The question addressed here is which of 9 crystals that contain titanium has a formation energy of 0.1626 eV/atom, within 0.0200 eV/atom. The formation energy is calculated with PBEsol in the unnamed code for one candidate at a time.

For each of the candidates, the mean nearest-neighbour distance is known from previous calculations, as summarised in the table that follows.

\begin{tabular}{lrr}
\hline
candidate & structure & mean nearest-neighbour distance (Å) \\
\hline
Ti4Co4SbAs3 & P-43m & 2.414 \\
Ti3Al2W & P4/mmm & 2.724 \\
Ti4BN3 & Pm-3m & 2.130 \\
TiAl4Mo & C2/m & 2.633 \\
Ti3TaSi3Ge & Pm & 2.574 \\
TiTaSi3Ge & C2 & 2.550 \\
TiTa & R-3m & 2.909 \\
ZrTiSi2 & P2\_1/m & 2.529 \\
HfTiPC & P3m1 & 2.295 \\
\hline
\end{tabular}

Earlier results for crystals that contain titanium show that those with a larger mean nearest-neighbour distance mostly have a higher formation energy, and this trend guides the choice of candidates.

The search opens with HfTiPC, for which the formation energy comes to -0.8982 eV/atom. Since this is too low, a crystal with a larger mean nearest-neighbour distance is taken next: Ti3Al2W, with a mean nearest-neighbour distance of 2.724 Å, which gives -0.3112 eV/atom. Because the value is below the target, TiTa is tried next, since its mean nearest-neighbour distance of 2.909 Å is larger. It returns 0.1520 eV/atom. It follows that this is the crystal being looked for, found after three runs.